Target: a density of 8.623 g/cm³ for MnCoNi2 (Pmmm), within 0.010 g/cm³. Variable: biaxial strain in the (001) plane. Method: MEAM in LAMMPS. Only the settings -2.4, -1.6, -0.8 and 0 % are accessible to the calculations.

Starting point: −0.8 %, with a result of 8.558 g/cm³. So far the result is too low. It is known that stretching a crystal usually lowers its density. The next setting is therefore −2.4 %, and it yields 8.692 g/cm³. The last two runs define a straight line that meets the target at about −1.58 %. At −1.6 %, the nearest setting available, the result is 8.627 g/cm³. The value is within the tolerance. The search ends.